The goal is an effective electron mass of 0.317 mₑ, within 0.010 mₑ. There are 9 crystals of space group Pnma to choose from, and each is calculated with r2SCAN+D3(BJ) in GPAW only when needed. Earlier calculations give the minimum direct gap of each candidate, listed in the table below.

```
candidate  minimum direct gap (eV)
BiSI                           2.1
AsPO4                          5.5
BiSCl                          2.2
SbSI                           2.0
BiSBr                          2.4
BiSeI                          1.9
As2Se3                         1.0
AsSI                           1.8
Sb2S3                          1.6
```

Earlier results for crystals of space group Pnma show that those with a larger minimum direct gap mostly have a larger effective electron mass, and this guides the choice.

We start with BiSI. Its effective electron mass comes out as 0.361 mₑ. That is too high, so the next candidate should have a smaller minimum direct gap: BiSeI, with 1.9 eV. It gives 0.312 mₑ. This crystal matches the target of 0.317 mₑ within the tolerance, so it is the one we were looking for.